Sought is the pressure that brings the volume per atom of Al6GaN7 (R3m) to 10.191 Å³, to within 0.040 Å³, as calculated with PBE+D3 in CP2K. At settings other than 0, 5, 10 and 20 GPa, no runs are possible.

Run one is made at 5 GPa and gives 10.406 Å³. The value so far is too high. Since pressure lowers the volume per atom, the next setting is 20 GPa, which gives 9.777 Å³. The straight line through the last two points meets the target near 10.1 GPa. Next, then, is 10 GPa, with 10.175 Å³. Here the result meets the target of 10.191 Å³ within the tolerance, and the search is finished.